For Y3CF5 (P-62m), the pressure is sought that brings the band gap to 1.471 eV, within 0.020 eV, using r2SCAN calculations in GPAW. Only the settings 0, 2, 4 and 6 GPa can be computed.

At 0 GPa, the first run yields 1.575 eV. The opening run, at an extreme setting, gave too high a value. That leaves settings on a single side. Next is 2 GPa, with a result of 1.480 eV. That result meets the target of 1.471 eV within the tolerance. The search stops after two runs.